### Finding a crystal with a chosen density among crystals that contain silicon

Among 12 crystals that contain silicon, we are looking for one whose density is 8.262 g/cm³, to within 0.300 g/cm³. Each candidate is calculated in turn with PET-OMat-S in UPET 0.3.1. Here is the mean atomic mass of each candidate, known before the search begins.

| candidate | mean atomic mass (u) |
|---|---|
| Al2SiO5 (Pnnm) | 20.3 |
| CoPt2IrSi4 (Pm) | 94.2 |
| SiSn2Pb5 (P3m1) | 162.7 |
| Si3Ge (Fmm2) | 39.2 |
| Y4MnFe3Si4 (P-4m2) | 57.5 |
| TiPtSi4 (R-3m) | 59.2 |
| TiSi2SnC2 (P3m1) | 41.1 |
| NiPd2PtSi4 (Pm) | 72.4 |
| Ni6Si2Ge (P-6) | 53.4 |
| Si5GeSb8 (Pm) | 84.8 |
| Ni2HgSi (P4/mmm) | 86.5 |
| Co2NiPd2Si10 (Immm) | 44.7 |

When choosing among crystals that contain silicon, it helps that a higher mean atomic mass has mostly gone with a higher density in earlier results for such crystals. We let this guide the search.

The search opens with TiSi2SnC2, whose calculated density is 4.732 g/cm³. We are too low, which points to a crystal with a higher mean atomic mass. With 94.2 u, CoPt2IrSi4 fits, and it gives 10.973 g/cm³. From a straight line through the previous two results, the target should sit at a mean atomic mass near 71.1 u. The best match left is NiPd2PtSi4, whose mean atomic mass is 72.4 u, and it gives 8.333 g/cm³. With that, this crystal meets the target of 8.262 g/cm³, and no further candidates need checking.